**A target band gap among crystals of space group I-4 that contain tellurium**

Let's search 8 crystals of space group I-4 that contain tellurium for one whose band gap comes to 0.835 eV, within 0.030 eV, calculating one candidate at a time with LDA in GPAW 26.7.0.

The table below lists the formation energy of each candidate, known from earlier calculations.

| candidate | formation energy (eV/atom) |
|---|---|
| LiIn2AgTe4 | −0.3990 |
| VGaAg2Te4 | −0.0654 |
| YInAg2Te4 | −0.4212 |
| MgZnCdHgTe4 | −0.4340 |
| AlGaAg2Te4 | −0.2620 |
| Li2GaInTe4 | −0.5875 |
| ZnAl2Te4 | −0.4164 |
| ZnGa2Te4 | −0.3332 |

Earlier results for crystals of space group I-4 that contain tellurium show that those with a higher formation energy mostly have a smaller band gap, so we use that to choose.

Our first calculation is for VGaAg2Te4, which comes to 0.000 eV.

The result lies below the target. The next candidate therefore has a lower formation energy, namely ZnGa2Te4 at −0.3332 eV/atom, and gives 0.837 eV.

This is the crystal that meets 0.835 eV, and we stop.